Goal: find among 13 crystals that contain tungsten one with a density of 10.733 g/cm³ within 0.200 g/cm³. Candidates are calculated one after another using optB88-vdW in VASP 6.6.1.

The mean atomic mass is already known for every candidate:

```
candidate,mean atomic mass (u)
WS3 (ReO3 type),70.00
TaCuW2 (P4mm),153.04
WP (WC type),107.41
TaW2Si3Ge3 (I4mm),94.53
TiWC (P3m1),81.24
VWC2 (Pmm2),64.70
TiTaW2 (Pmmm),149.12
TaW2Mo (Heusler),161.15
TaWN2 (P4/mmm),98.20
HfTaWC3 (C2/c),96.55
WMoC (Pca2_1),97.27
TiAl2W5 (P-4m2),127.63
WMoN2 (P6_3/mmc),76.95
```

Among crystals that contain tungsten, a higher mean atomic mass mostly goes with a higher density. This is known from earlier results. The search uses it to pick candidates.

1. TaCuW2 is calculated first. It gives 16.254 g/cm³.
2. Too high. So the next pick has a lower mean atomic mass. WMoC, with 97.27 u, gives 12.790 g/cm³.
3. The result is above the target. TiWC has a lower mean atomic mass (81.24 u) and is tried next. It gives 10.710 g/cm³.

The target was 10.733 g/cm³. This crystal meets it. No further candidates are needed.